At what pressure does the density of LaAgSO (P3m1) reach 5.752 g/cm³, within 0.005 g/cm³? This is determined by calculations with PBEsol in the unnamed code. Runs may be made at 0, 0.5, 1 and 1.5 GPa. No other settings are possible.

The initial run at 0 GPa gives a value of 5.718 g/cm³.

It is known that pressure raises the density. With the current value too low, this points to 0.5 GPa as the next setting, which gives 5.751 g/cm³. This agrees with the target of 5.752 g/cm³ within the tolerance. The search stops.